To identify the strain along [1-100] under uniaxial stress giving a minimum direct gap of 3.914 eV (tolerance 0.005 eV) for CdMoSiO6 (P312), we performed HSE06@PBE calculations in GPAW at several settings. The crystal structures had previously been relaxed with PBEsol. Runs are available at 0, +1.2, +2.4 and +3.6 % and at no other settings.

A calculation at 0 % gives a value of 3.977 eV. Since the first run was made at an extreme setting and the value obtained was too high, the remaining settings all lie on one side. Of these, +2.4 % is the next, and it gives 3.917 eV. This meets the target of 3.914 eV: at +2.4 %, the value is 3.917 eV. In total, two runs were required.